Which biaxial strain in the (001) plane brings the density of Sr3Ti2NbO9 (P4/mmm) to its target value

For Sr3Ti2NbO9 (P4/mmm) we set out to find the biaxial strain in the (001) plane at which its density reaches 5.494 g/cm³, within 0.020 g/cm³, by calculation with MACE-MPA-0 in MACE 0.3.16. Our runs are restricted to -4.5, -3, -1.5 and 0 %, which means any answer must come from among these points.

At -3 %, the first calculation returned 5.377 g/cm³. The value obtained so far was too low, and since stretching a crystal usually lowers its density, the search moved to -4.5 %, which gave 5.481 g/cm³. This brought the search to an end after two runs: the setting -4.5 % gives 5.481 g/cm³, as close to 5.494 g/cm³ as required.